The biaxial strain in the (10-10) plane at which B (R-3m) reaches a target volume per atom

The question was at which biaxial strain in the (10-10) plane the volume per atom of B (R-3m) comes to 6.97 Å³, within 0.01 Å³. We answered it with PBEsol calculations in VASP 6.6.1. The accessible settings are restricted to -2.4, -1.6, -0.8 and 0 %.

We started at 0 % and obtained 7.16 Å³. So far the result is too high. It is known that stretching a crystal usually gives it more volume. The search therefore moves to −0.8 %. There the value is 7.06 Å³. The last two runs define a straight line that meets the target at roughly −1.52 %. The nearest setting we could use was −1.6 %, and it gave 6.97 Å³. This lies within the tolerance of the target value. No further runs are needed.